Search over strain along [100] under uniaxial stress for a given effective hole mass of Mg2SiGeN4 (Pc)

For Mg2SiGeN4 (Pc), the strain along [100] under uniaxial stress is varied until the effective hole mass is within 0.007 mₑ of 1.641 mₑ. The runs use PBEsol in VASP. No runs can be made at settings other than 0, +1.2, +2.4 and +3.6 %.

A first run at +2.4 % yields 1.732 mₑ.

This is above the target, and one run does not show which direction lowers it, so a second run is made at 0 %. It gives 1.642 mₑ.

This is within the tolerance, and the search ends here.